## Finding a crystal with a set band gap among crystals that contain selenium

Among 10 crystals that contain selenium, we looked for a band gap of 0.456 eV to within 0.080 eV, calculating one candidate at a time with HSEsol in the unnamed code. The crystal structures had been relaxed with PBE before these calculations. The table below gives the known mean atomic mass of each candidate.

| candidate | mean atomic mass (u) |
|---|---|
| KIn2AgSe4 (I-4) | 86.6 |
| DyTlTeSe (R3m) | 143.4 |
| Ba3SiSe (P3m1) | 103.8 |
| Ca3SiSe (P3m1) | 45.5 |
| HfSeO5 (Pnma) | 48.2 |
| Zr2HfGeSe8 (Pmm2) | 88.8 |
| Mg3Cd3Se5S (P3m1) | 69.8 |
| SnPb2Se3 (P-3m1) | 128.3 |
| NbAu3Se2S2 (Cmm2) | 113.2 |
| Cd2PbSe2S (P-3m1) | 103.7 |

We used a trend from earlier results for crystals that contain selenium: those with a higher mean atomic mass mostly have a smaller band gap.

The first candidate was HfSeO5, and its band gap came out as 4.439 eV. The value was above the target. We moved to a higher mean atomic mass and took DyTlTeSe (143.4 u), which gave 0.000 eV. A linear estimate gave about 133.6 u for the mean atomic mass. The closest candidate left was SnPb2Se3, with 128.3 u, and it came out at 0.409 eV. It was within the tolerance, so this crystal was the one sought and the search stopped.